# Screening crystals that contain tellurium for a target longitudinal speed of sound

The goal was to identify which of 15 crystals that contain tellurium has a longitudinal speed of sound of 3.19 km/s to within 0.07 km/s. For this purpose, the longitudinal speed of sound was calculated with Stillinger-Weber in LAMMPS, one candidate after another.

The table below gives the known mean atomic mass for every candidate.

```
candidate,mean atomic mass (u)
Hg3TeSeS (P3m1),140.1
CdHg4Te4Se (P1),150.4
Cd3Hg2Te5 (R3m),137.6
Cd12TeSeS10 (P1),78.2
Cd6Te5S (P-4m2),112.0
Zn6Te3Se2S (Pm),80.4
Hg3TeS2 (P3m1),132.2
Zn4TeSe3 (Pmm2),78.3
Zn3Cd3Te4Se2 (Pm),100.1
Cd4TeS3 (P-4m2),84.2
Zn4TeSe2S (Pmm2),72.4
HgCdTe2 (P-4m2),142.1
ZnTe (zinc blende),96.5
ZnCd3Te2Se2 (P3m1),102.0
ZnCd2Hg3Te3S3 (Cm),114.2
```

Among crystals that contain tellurium, earlier results indicate that a higher mean atomic mass is mostly accompanied by a lower longitudinal speed of sound. This relation was used to select the next candidate.

We began with ZnCd2Hg3Te3S3, for which the calculation yields 3.62 km/s.

As the value lies above the target, the search continued with Hg3TeS2, which has a higher mean atomic mass of 132.2 u and gives 3.15 km/s.

The crystal thus meets the target of 3.19 km/s within the tolerance and is the one the search was aimed at.